For Mg3N2O8 (P2_1/c), the strain along [001] under uniaxial stress is varied until the band gap reaches 7.974 eV within 0.006 eV. All runs use PBE0@PBE in GPAW. Before these calculations, all structures had been relaxed with PBE. The workflow accepts -2, -1, 0, +1 and +2 % as settings and no others.

Starting at 0 %, the run returns 7.930 eV. The value is below the target, and the direction is not yet known. A second run is made at +2 %, giving 7.863 eV. From the last two runs, a linear estimate places the target at about −1.3 %. At −1 %, the nearest setting available, the result is 7.956 eV. The linear estimate from the last two runs is about −1.6 %. The run at −2 %, the closest available setting, gives 7.978 eV. The result matches the target 7.974 eV within the tolerance, so no further runs are needed.